## Candidates among crystals of space group Cmce for a set maximum atomic spin moment

Among 10 crystals of space group Cmce, we look for one with a maximum atomic spin moment of 1.7 μB ± 0.2 μB. Candidates are calculated one by one with PBE+U in VASP.

Known volumes per atom from earlier calculations, one per candidate:

| candidate | volume per atom (Å³) |
|---|---|
| Mg4Fe2O7 | 10.68 |
| V2Zn3O8 | 11.71 |
| Ba2Eu2As2O | 30.95 |
| KSrFeO3 | 16.91 |
| Eu2Ge4Sn3 | 25.86 |
| Sr2Tl2CoO6 | 15.10 |
| Ba2MnF6 | 18.52 |
| SrMnTlO3 | 16.95 |
| BaNaFeO3 | 17.80 |
| Ba3Cr2O7 | 14.13 |

In earlier results on crystals of space group Cmce, the maximum atomic spin moment was mostly larger for those with a larger volume per atom. This trend guides the choice.

1. The first candidate is V2Zn3O8, with a maximum atomic spin moment of 0.0 μB.
2. Since the value falls short of the target, we pick KSrFeO3, with a larger volume per atom of 16.91 Å³. Its result is 4.1 μB.
3. Drawing a straight line through the last two points gives a volume per atom of about 13.87 Å³ for the target. Ba3Cr2O7, with 14.13 Å³, is the nearest remaining candidate and gives 2.1 μB.

The search is complete without a hit. Its guiding rule, applied to the results, places the volume per atom of the wanted crystal between 11.71 Å³ and 14.13 Å³. All untried candidates fall outside this window. The closest value, 2.1 μB, was found for Ba3Cr2O7.